### Search among crystals that contain chlorine for a prescribed minimum direct gap

The minimum direct gap of 15 crystals that contain chlorine is computed candidate by candidate at the PBE+D3(BJ) level in VASP until a value of 1.670 eV within 0.200 eV is obtained.

The formation energy of each candidate, as known from earlier calculations, is listed in the following table.

```
candidate	structure	formation energy (eV/atom)
K2CaH2Cl2	P4/mmm	-1.3389
CdHgCl4	P-4m2	-0.8749
TiCu2P2Cl2	Fmm2	-0.3908
AlInPCl	R3m	-0.5494
MgCl2	CdI2 type	-1.9992
InSbI3Cl3	P3	-0.8943
NaAuICl	Pmm2	-0.8210
ZrTi3N4Cl4	Cmm2	-1.6749
As4P3Cl3	Pc	-0.1061
Nb2BiSbCl16	C2	-1.2110
AgBiCl4	C2/m	-0.8654
SiPbCl6	P312	-1.1464
BaCl2	P-62m	-2.7173
SbPN2Cl4	Cm	-0.3688
LuVAs2Cl2	Pm	-0.8739
```

For crystals that contain chlorine, it is known from earlier results that the minimum direct gap is mostly smaller where the formation energy is higher. This relation is applied when candidates are chosen.

1. The first candidate, AlInPCl, yields a minimum direct gap of 1.373 eV.
2. Since this result is too low, a crystal with a lower formation energy is selected next: NaAuICl, with −0.8210 eV/atom, which gives 1.282 eV.
3. Against the rule of thumb, NaAuICl gives a value further from the target. The formation energy is therefore not the only relevant factor, and further candidates are examined. As the result is too low, InSbI3Cl3 is calculated next, its formation energy of −0.8943 eV/atom being lower. It yields 2.031 eV.
4. As the result is too high, AgBiCl4 is calculated next, its formation energy of −0.8654 eV/atom being higher. It yields 1.665 eV.

With this value, the target of 1.670 eV is reached, and this crystal was taken as the answer after four runs.